**Selecting from crystals of three elements by band gap**

Using revPBE+D3(BJ) in CP2K, the band gap is calculated for candidates from 12 crystals of three elements in turn until one lies within 0.100 eV of 1.443 eV. The calculations use geometries relaxed earlier with PBEsol. For each candidate, the mean atomic mass is available in advance:

| candidate | mean atomic mass (u) |
|---|---|
| SiGe3O8 (P-4m2) | 31.2 |
| Al5SbAs4 (R3m) | 55.6 |
| AlGa2N3 (Cm) | 34.7 |
| Lu2ZnO4 (I4/mmm) | 68.5 |
| Lu2MgO4 (I4/mmm) | 62.6 |
| Ba3B2As4 (P2_12_12_1) | 81.5 |
| CaCd3Ge (P4/nmm) | 90.0 |
| LiCdSn (P6_3/mmc) | 79.4 |
| Cs3Sb2Cl9 (P321) | 68.7 |
| In4Sb3As (P-43m) | 112.4 |
| CuAu3Sn4 (C2/m) | 141.2 |
| SrSO3 (P2_1/m) | 33.5 |

The candidates are crystals of three elements. For such crystals of three elements, earlier results link a higher mean atomic mass with a smaller band gap in most cases. The choice relies on this link.

The first candidate is In4Sb3As, with a band gap of 0.000 eV. The value falls short of the target, so the search moves to a lower mean atomic mass. Ba3B2As4, at 81.5 u, gives 1.401 eV. The value falls inside the tolerance. This is the crystal the search was for.